# Which of the crystals of three elements has the wanted minimum direct gap

This search covers 11 crystals of three elements. The target is a minimum direct gap of 1.534 eV, within 0.200 eV, and each candidate gets its own AK13 run in VASP. Geometries were taken from an earlier relaxation with HSE06. Each candidate's mean atomic mass is given here:

```json
[
  {"candidate": "ScVO4", "structure": "I4_1/amd", "mean atomic mass (u)": 26.65},
  {"candidate": "ZnGeO3", "structure": "R-3", "mean atomic mass (u)": 37.20},
  {"candidate": "GaBiO3", "structure": "Cm", "mean atomic mass (u)": 65.34},
  {"candidate": "AlInAs2", "structure": "P3m1", "mean atomic mass (u)": 72.91},
  {"candidate": "MgSiO3", "structure": "R-3", "mean atomic mass (u)": 20.08},
  {"candidate": "HgPbSe2", "structure": "P-4m2", "mean atomic mass (u)": 141.43},
  {"candidate": "AlBiO3", "structure": "Cm", "mean atomic mass (u)": 56.79},
  {"candidate": "InAlN2", "structure": "P3m1", "mean atomic mass (u)": 42.45},
  {"candidate": "Sr3SiO", "structure": "Imma", "mean atomic mass (u)": 61.39},
  {"candidate": "CaPb2O5", "structure": "C2/c", "mean atomic mass (u)": 66.81},
  {"candidate": "SrWO4", "structure": "I4_1/a", "mean atomic mass (u)": 55.91}
]
```

We use a trend from earlier results for crystals of three elements: where the mean atomic mass is higher, the minimum direct gap is mostly smaller. The search begins with GaBiO3. The result is 4.133 eV. The value is above the target. We move to a higher mean atomic mass and try AlInAs2 (72.91 u), which gives 1.646 eV. That is the crystal we were after. The search ends.